**Identifying a crystal with a specified surface energy among films with (111) faces**

Among 11 films with (111) faces, we searched for one with a surface energy of 1.62 J/m² to within 0.08 J/m². Each candidate was calculated in turn with r2SCAN as implemented in VASP. Previous calculations give the mean nearest-neighbour distance of all candidates. They are summarised in the table that follows.

| candidate | crystal structure | film | mean nearest-neighbour distance (Å) |
|---|---|---|---|
| CoSi2(111) | fluorite | 9.2 Å | 2.285 |
| Ni(111) | fcc | 4.1 Å | 2.411 |
| ThTl3(111) | Cu3Au type | 5.5 Å | 3.119 |
| Rb2SbCl6(111) | Fm-3m | 5.8 Å | 2.717 |
| Ru(111) | fcc | 4.4 Å | 2.504 |
| Mg2Si(111) | antifluorite | 14.6 Å | 2.712 |
| Cu3Pt(111) | Cu3Au type | 10.6 Å | 2.583 |
| Rb2SnBr6(111) | Fm-3m | 18.4 Å | 2.865 |
| Al2Cu(111) | antifluorite | 6.6 Å | 2.441 |
| Ca2Si(111) | antifluorite | 8.3 Å | 3.096 |
| Cs2PtI6(111) | Fm-3m | 6.5 Å | 2.977 |

The search is guided by a trend seen in earlier results for films with (111) faces. In these, a larger mean nearest-neighbour distance is mostly accompanied by a lower surface energy.

Ni(111) was calculated first and gave a surface energy of 2.13 J/m². The value was too high. The next candidate, Ru(111), has a larger mean nearest-neighbour distance of 2.504 Å, and it gave 2.38 J/m². The value for Ru(111) moved away from the target, which the rule of thumb did not predict. Other factors besides the mean nearest-neighbour distance are involved. With the result above the target, we turned to Rb2SbCl6(111), whose mean nearest-neighbour distance of 2.717 Å is larger. It yielded 0.08 J/m². A straight line through the last two results puts the target at a mean nearest-neighbour distance of about 2.574 Å. Of the remaining candidates, Cu3Pt(111) comes nearest, at 2.583 Å, and it gave 1.60 J/m². It is therefore the crystal that was looked for. The search required four runs.